### Biaxial strain in the (001) plane and the volume per atom of ZrWMo (Imma)

We seek the biaxial strain in the (001) plane at which ZrWMo (Imma) has a volume per atom of 18.030 Å³, within 0.010 Å³. The answer comes from PBEsol calculations in Quantum ESPRESSO. We can compute results at -0.5, 0, +0.5 and +1 %, and at no other setting.

At 0 %, the first run yields 17.948 Å³.
The value so far is too low. It is known that stretching a crystal usually gives it more volume. The next run therefore used +0.5 % and gave 18.026 Å³.
The value falls within the tolerance. The search took two runs in all.